Using optB88-vdW in SIESTA, I search for the biaxial strain in the (0001) plane that gives Ga3InSe2S2 (P3m1) a band gap of 0.805 eV, with a tolerance of 0.020 eV. The workflow only runs at a fixed set of settings, so I can choose among -2.25, -1.5, -0.75 and 0 % and no other values.

The run at 0 % comes first and gives 0.655 eV. Because the first run, at the end of the range, gave a value that was too low, I could only move in one direction. I chose −1.5 % and obtained 0.968 eV. A linear estimate from the last two runs puts the target near −0.72 %, so I run at −0.75 %, the closest setting available. It gives 0.807 eV. So the answer is −0.75 %, with 0.807 eV, found in three runs.